For AlGa4InN6 (P3m1), I look for the strain along [0001] under uniaxial stress that brings the band gap to 1.10 eV, with a tolerance of 0.01 eV. Each run is a PBEsol calculation in VASP. For this question, I am limited to -3, -2, -1 and 0 %.

My first run is at 0 %. The result is 1.02 eV. Since I began at an extreme setting and the value was too low, every remaining candidate lies on one side of it. I therefore move to −2 % and obtain 1.18 eV. From the last two runs, a straight line suggests about −1.0 %. I take −1 %, the nearest available setting, which gives 1.10 eV. That is close enough to the target of 1.10 eV, and I stop after three runs.

The table below lists all the runs I have just described, in the order in which I made them.

```
strain (%)	band gap (eV)
0	1.02
-2	1.18
-1	1.10
```